Among 9 crystals of four elements, one with a maximum zone-centre phonon frequency without LO shift of 786.6 cm⁻¹ is sought. The tolerance is 10.0 cm⁻¹. Calculations run one by one with the unnamed plane-wave code and PBEsol.

Earlier calculations give the volume per atom of each candidate. The table lists these values.

```
candidate    structure  volume per atom (Å³)
Sc2Ge2Te4Se         Cm                 26.92
ZrHf2TiN2         Amm2                 14.48
YTiTa2O8            C2                 11.22
Ba2CaTi3O9       P-3m1                 12.13
In4BSb2P3           Cm                 24.96
AlGaInP3        P6_3mc                 21.92
Ca2TaAlO6        Fm-3m                 11.24
InSbAsN           P3m1                 22.29
Al3InBAs5          R3m                 22.03
```

Among crystals of four elements, a larger volume per atom mostly goes with a lower maximum zone-centre phonon frequency without LO shift. This rule comes from earlier results. It is used to pick the next candidate.

The calculation for AlGaInP3 comes first. Its maximum zone-centre phonon frequency without LO shift is 445.0 cm⁻¹. This is below the target. The next candidate should have a smaller volume per atom. The choice is Ba2CaTi3O9 (12.13 Å³), which gives 787.7 cm⁻¹. With this result the search is complete after two runs. This crystal is the answer.